Search among films that contain tellurium for a target electron affinity

Our aim was to identify, among 9 films that contain tellurium, a crystal with an electron affinity of 4.2 eV to within 0.1 eV. Each candidate's electron affinity was calculated in turn with PBEsol in GPAW 26.7.0. The table below lists the band gap of the candidates, taken from calculations carried out earlier.

```
candidate,crystal structure,film,band gap (eV)
HgTe(11-20),wurtzite,9.2 Å,0.9
Sn3Te2Se(11-20),P-3m1,4.4 Å,1.0
LiScTe4(001),P2_1/c,13.9 Å,0.5
SrTe(110),–,"9 Å, Sr at the surface",1.7
ZnCdTe2(11-20),P3m1,4.4 Å,2.5
CaMgTe2(11-20),P3m1,11.8 Å,2.4
MgTe(10-10),wurtzite,15.8 Å,2.4
Ge4Te2SeS(010),Cm,6.0 Å,0.6
Zn3TeSeS(11-20),P3m1,4.0 Å,2.6
```

Earlier results for films that contain tellurium show that those with a larger band gap mostly have a smaller electron affinity, and this was used to guide the choice of candidates.

A first calculation, for LiScTe4(001), yielded an electron affinity of 4.4 eV.

This is too high, so we turned next to a crystal with a larger band gap, namely HgTe(11-20), whose band gap is 0.9 eV. It gave 4.2 eV.

That matches the target of 4.2 eV, and the search was complete.